Screening crystals that contain zinc for a target formation energy

To identify which of 8 crystals that contain zinc has a formation energy of -1.37 eV/atom, within 0.06 eV/atom, candidates are calculated singly with r2SCAN-L in VASP. Previously calculated values of volume per atom are as follows.

```json
[
  {"candidate": "MgScZn2", "structure": "Heusler", "volume per atom (Å³)": 17.41},
  {"candidate": "Zn3TeS2", "structure": "P3m1", "volume per atom (Å³)": 22.45},
  {"candidate": "ZnCdO2", "structure": "P-4m2", "volume per atom (Å³)": 14.12},
  {"candidate": "MgZnGe2As4", "structure": "I-4", "volume per atom (Å³)": 23.76},
  {"candidate": "ZnGeAs2", "structure": "I-42d", "volume per atom (Å³)": 22.82},
  {"candidate": "Sc2ZnO4", "structure": "R3m", "volume per atom (Å³)": 12.31},
  {"candidate": "ZnSnO3", "structure": "R-3", "volume per atom (Å³)": 11.58},
  {"candidate": "Zn4CdSe3S2", "structure": "I-4m2", "volume per atom (Å³)": 22.63}
]
```

In earlier results for crystals that contain zinc, the formation energy is mostly higher when the volume per atom is larger. This relation is used to select the next candidate. The search starts with Sc2ZnO4, which gives -3.03 eV/atom. The result is too low. The next candidate, Zn3TeS2, has a larger volume per atom (22.45 Å³) and gives -0.74 eV/atom. Since the value exceeds the target, a crystal with a smaller volume per atom is chosen next. This is MgScZn2, at 17.41 Å³, which gives -0.31 eV/atom. The result for MgScZn2 moved away from the target, contrary to the working rule, so the volume per atom does not determine the outcome alone. The search continues. Since the value exceeds the target, a crystal with a smaller volume per atom is chosen next. This is ZnCdO2, at 14.12 Å³, which gives -1.35 eV/atom. This crystal therefore meets the criterion, and the search stops after four runs.